A screen of crystals that contain arsenic by minimum direct gap

The question addressed here is which of 11 crystals that contain arsenic reaches a minimum direct gap of 0.939 eV, allowing a deviation of 0.100 eV. Candidates were calculated singly with PBE in VASP. Earlier calculations provide the volume per atom for every candidate, as given in the following table.

| candidate | structure | volume per atom (Å³) |
|---|---|---|
| AlInAsP | Pm | 24.914 |
| Cs4Sb3As3 | Cm | 47.355 |
| Ta2NbAsO10 | Amm2 | 16.416 |
| Mg3As2O8 | P2_1/c | 13.854 |
| Al6As3P2N | P31m | 19.865 |
| GaAlAs2 | C222 | 23.651 |
| RbCdGeAs2 | P-1 | 29.372 |
| Hf2As2S | P-3m1 | 24.209 |
| Al3Ga3AsP5 | Pmm2 | 21.298 |
| Ga4AsP3 | Amm2 | 21.531 |
| B3Sb2As | P3m1 | 16.914 |

Within crystals that contain arsenic, the volume per atom and the minimum direct gap have mostly moved in opposite directions in earlier results, those with a larger volume per atom having a smaller minimum direct gap. The next candidate is chosen accordingly.

1. The search begins with Hf2As2S, which gives 0.784 eV.
2. The next candidate is GaAlAs2, selected for its smaller volume per atom of 23.651 Å³, since the previous value was too low. Its result is 0.948 eV.

The result falls within the tolerance, so this crystal is the one that was looked for, and the search ends after two runs.